**Finding the pressure at which Li2CN2 (I4/mmm) reaches a set effective hole mass**

Question: which pressure gives Li2CN2 (I4/mmm) an effective hole mass of 1.08 mₑ, within 0.01 mₑ? It is answered by runs with PBEsol in Quantum ESPRESSO. The setting must be one of 0, 3, 6 and 9 GPa, as no other runs are possible.

Run one is made at 0 GPa and gives 1.11 mₑ. Result of the first run: too high, at an extreme setting. That leaves the settings on one side only. Next: 3 GPa, which gives 1.06 mₑ. Final answer: none of the settings works. The results for 0 GPa and 3 GPa, two neighbouring settings, bracket the target of 1.08 mₑ, but both lie outside the tolerance. The best is 3 GPa, with 1.06 mₑ. Linear interpolation reaches the target at roughly 1.8 GPa.